We search among 12 crystals that contain oxygen for one with a density of 8.886 g/cm³ within 0.100 g/cm³, computing one candidate after the other with r2SCAN+rVV10 in the unnamed plane-wave code.

For each candidate, the mean atomic mass is already known:

```
candidate    structure  mean atomic mass (u)
Ba2CaWO6          I4/m                  59.5
MgZn2Sn3O6        P3m1                  50.6
SrCu2O2       I4_1/amd                  49.3
ZnSeO4          I4_1/a                  34.7
Sr3Fe2Br2O5     I4/mmm                  51.2
CdSnO2           P-6m2                  65.8
Al3O4             Imma                  20.7
Y2Ge2O5          P-3m1                  44.8
GeSn3O8           C2/m                  46.4
Ca4Sb2O         I4/mmm                  60.0
Li2BiSbO6           R3                  44.1
CdPbO3             R-3                  73.5
```

Among crystals that contain oxygen, a higher mean atomic mass mostly goes with a higher density, according to earlier results. This guides our choice of candidates.

We start with SrCu2O2, which gives 5.711 g/cm³. That is too low, so we take a crystal with a higher mean atomic mass: CdPbO3, with 73.5 u. It gives 8.830 g/cm³. The result satisfies the target 8.886 g/cm³, so the search ends here. It takes two runs.